At which biaxial strain in the (110) plane does the mean nearest-neighbour distance of K2TaNbO6 (P4/mmm) reach 2.1606 Å, within 0.0003 Å? This is answered here by calculations with PBEsol in VASP. The data set covers the settings -0.5, 0, +0.5 and +1 % and no others.

The first run, at 0 %, gives 2.1571 Å. The value so far is too low. Since stretching a crystal usually moves its atoms apart, the next setting to try is +1 %, which gives 2.1613 Å. Since the target falls between the values at 0 % and +1 %, we try +0.5 %, which lies between them, and obtain 2.1600 Å. For this case no setting is good enough. The target of 2.1606 Å lies between the results for +0.5 % and +1 %, neighbours in the list of settings, and both miss it by more than the tolerance. +0.5 % comes closest, at 2.1600 Å, and a straight line through the two results meets the target at about +0.73 %.